We want the biaxial strain in the (010) plane at which Lu2TaNbO8 (P2) has an in-plane stress of 6.303 GPa, within 0.700 GPa. To find it, runs are made with MACE-MPA-0 in MACE. Only the settings -2.4, -1.2, +1.2 and +2.4 % are available for calculation.

At -1.2 %, the starting point, the result is -3.713 GPa.

So far the result is too low. Given that more stretching needs more tensile stress, the setting on the side indicated is +1.2 %, and it yields 3.442 GPa.

The last two points, joined by a straight line, reach the target at about +2.2 %. The closest available setting, +2.4 %, gives 6.233 GPa.

Since this is close enough to 6.303 GPa, the search ends at this point.